There are 12 crystals of 5 elements to choose from, and the one wanted has a Young's modulus of 67.88 GPa, to within 9.00 GPa. Its Young's modulus is found by calculations with PBEsol in the unnamed plane-wave code, done for one candidate after another. The mean nearest-neighbour distance of each candidate is already known from earlier calculations and is listed in the table below.

```
candidate             mean nearest-neighbour distance (Å)
Li4TaNb2BiO12 (R3)                                 1.9501
YSc3Al4In4N12 (P3m1)                               2.1708
BaSrHfSnO6 (P4/nmm)                                2.2176
LaScAlGaO6 (R3)                                    1.9815
Ca2LiMg2B3N6 (Fmmm)                                1.6971
Cs3Rb3IBr2Cl3 (Cmm2)                               3.4731
CdAg2PbTeS3 (Cm)                                   2.5339
RbLiTaNbO6 (R3m)                                   1.9973
GaCd2AgSe2S2 (Fmm2)                                2.4123
Ba2SrCaAg4Bi4 (C2/m)                               3.0251
AlGa3SbAs2P (Cm)                                   2.4264
CuAgHgSnSe4 (I-4)                                  2.4675
```

Among crystals of 5 elements, the Young's modulus has mostly been found to decrease as the mean nearest-neighbour distance becomes larger in earlier results, so this helped decide which candidate to try next. Cs3Rb3IBr2Cl3 is calculated first, with a result of 22.02 GPa. This is too low, so the next candidate has a smaller mean nearest-neighbour distance: Ba2SrCaAg4Bi4, with 3.0251 Å. It gives 61.81 GPa. This matches the target of 67.88 GPa within the tolerance, so the search among the crystals ends here.